There are 12 crystals that contain molybdenum to choose from, and the goal is a formation energy of -0.321 eV/atom within 0.030 eV/atom. Candidates are calculated in turn with PBE+D3(BJ) in VASP 6.6.1. For each candidate, the mean nearest-neighbour distance from earlier calculations is as follows.

| candidate | structure | mean nearest-neighbour distance (Å) |
|---|---|---|
| TaMoTe2Se2 | P-6m2 | 2.668 |
| ReMoTe2S2 | P3m1 | 2.506 |
| WMo3S8 | Pmm2 | 2.400 |
| W3MoTe3Se4S | Pm | 2.550 |
| VMo2SnS8 | P-6m2 | 2.435 |
| VWMo2S8 | Cm | 2.376 |
| W3MoTe2SeS5 | Pm | 2.464 |
| Ta2VMoS8 | Pmm2 | 2.411 |
| MoSeS | P6_3mc | 2.444 |
| WMoTe3S | Pmn2_1 | 2.616 |
| TiReMo2S8 | P3m1 | 2.399 |
| Mo2Se3S | P-3m1 | 2.486 |

Among crystals that contain molybdenum, a larger mean nearest-neighbour distance has mostly gone with a higher formation energy in earlier results, so the next candidate is chosen accordingly.

Starting with VWMo2S8, the calculated formation energy is -0.983 eV/atom.

The result is below the target, so I moved to a crystal with a larger mean nearest-neighbour distance, namely W3MoTe3Se4S at 2.550 Å. It gives -0.434 eV/atom.

Drawing a straight line through the last two results gives a mean nearest-neighbour distance of roughly 2.586 Å. The closest remaining match is WMoTe3S at 2.616 Å, with a result of -0.317 eV/atom.

The value is acceptably close to -0.321 eV/atom, which makes this crystal the answer.